## Searching crystals of three elements for a target shear modulus

The aim is to find, among 9 crystals of three elements, a crystal whose shear modulus is 22 GPa within 1 GPa. We use LDA in GPAW and calculate one candidate at a time. For each candidate the mean nearest-neighbour distance is already known from earlier calculations:

```
candidate     structure  mean nearest-neighbour distance (Å)
Al2CoIr          P4/mmm                               2.4786
Al3GaSb4          P-4m2                               2.6335
NaYF4              R-3m                               2.2102
HgAl2Se4            I-4                               2.4231
KSnBi            P6_3mc                               3.1322
ScAlCu2         Heusler                               2.6236
KSnP             P6_3mc                               2.7739
Ca3PCl3           Pm-3m                               2.7700
AlGaAu     half-Heusler                               2.5902
```

In earlier results for crystals of three elements, a larger mean nearest-neighbour distance usually came with a lower shear modulus. The search makes use of this.

We start with Al3GaSb4, which gives 31 GPa. The result is above the target. Next is KSnP, with a larger mean nearest-neighbour distance of 2.7739 Å, which gives 22 GPa. This is the crystal we were after, which ends the search after two runs.